### Finding the pressure at which NbGa3 (I4/mmm) has a given volume per atom

We want the volume per atom of NbGa3 (I4/mmm) to be 14.69 Å³, within 0.07 Å³. The question is which pressure gives this. Calculations with MACE-MPA-0 in MACE answer it. The runs can be done at 0, 5, 10 and 15 GPa. No other settings are possible.

We start at 10 GPa. The result is 14.82 Å³. The value so far is too high. We know that pressure lowers the volume per atom. So the next setting is 15 GPa, on the side this points to. It gives 14.46 Å³. The search ends without a match. The results for 10 GPa and 15 GPa lie on either side of 14.69 Å³. Both miss the tolerance. We report 10 GPa, which comes closest with 14.82 Å³. Drawing a straight line between the two results gives about 11.8 GPa for the target.